This search looks for the biaxial strain in the (0001) plane that gives ZrHf2Se3S3 (P3m1) a minimum direct gap of 1.342 eV, allowing 0.009 eV. All runs are done in VASP 6.6.1 with r2SCAN+D3(BJ). Only the settings -1.5, -0.75, 0, +0.75 and +1.5 % are accessible to the calculations.

Run 1 is made at −0.75 %. Result: 1.302 eV.

This is below the target. One run does not show which direction raises the value, so a second run is made at 0 %. It gives 1.347 eV.

This meets the target of 1.342 eV within the tolerance, and the search is complete after two runs.